Here is the question. At which share of Au replaced by Cd does the density of states near the Fermi level of YAuSn (P6_3mc) reach 0.335 states/eV per atom, within 0.004 states/eV per atom? We answer it with LDA calculations in SIESTA. The atoms were not relaxed in these runs. That step had been done before, with r2SCAN. Nothing between the listed points is computed. The available settings are 0, 8.33, 16.67 and 25 %.

Start with 16.67 %. The value comes out at 0.324 states/eV per atom. The result is too low. We need a second point to see the trend. At 8.33 % we get 0.272 states/eV per atom.

We moved away from the target. Turning around, we run at 25 % and get 0.335 states/eV per atom. That result falls inside the tolerance. The search ends here, with three runs in total.